The question is which thickness of a film with (11-20) faces brings the density of states near the Fermi level of ThAl2 (P6/mmm) to 1.5 states/eV per atom, with a tolerance of 0.1 states/eV per atom. It is answered with PBEsol calculations in the unnamed code. No runs can be made at settings other than 4.4, 6.6, 8.8 and 11 Å.

At 6.6 Å, the first calculation gives 1.0 states/eV per atom.

A second run at 11 Å is needed to establish the direction, since the first value is too low. It gives 0.6 states/eV per atom.

Reversing direction, the next run is at 4.4 Å and yields 1.5 states/eV per atom.

The result lies close enough to the target of 1.5 states/eV per atom, so no further run is needed.